To determine the biaxial strain in the (001) plane at which ZnS (zinc blende) attains a volume per atom of 19.079 Å³, within 0.020 Å³, a series of PET-OMAD-S calculations was carried out in UPET. Only the settings -3, -2, -1 and 0 % can be examined, as the runs are restricted to these values.

Starting at 0 %, the calculation gives 19.222 Å³. It is known that stretching a crystal usually gives it more volume. As the result so far was too high, the search continued with −2 %, yielding 18.898 Å³. A linear estimate based on the two most recent runs places the target near −0.9 %, so the next calculation is made at −1 %, the closest available setting. It yields 19.066 Å³. This is close enough to the target of 19.079 Å³, and the search ended after three runs.